# Control of lattice parameter a in HfN (rock salt) by share of Hf replaced by Sc

The task is to find the share of Hf replaced by Sc at which HfN (rock salt) has a lattice parameter a of 3.1602 Å, to within 0.0010 Å. Calculations with PET-OMAD-S, run in UPET, are used for this. The admissible settings are 0, 33.3, 66.7 and 100 %, and no values between them are computed.

A first calculation at 33.3 % gives 3.1680 Å. This is too high. One run does not show which direction to take, so a second run is made at 100 %, giving 3.1572 Å.

A linear estimate gives about 81 %. The next run uses the nearest available setting, 66.7 %, and yields 3.1605 Å. This meets the target of 3.1602 Å within the tolerance. The search is complete.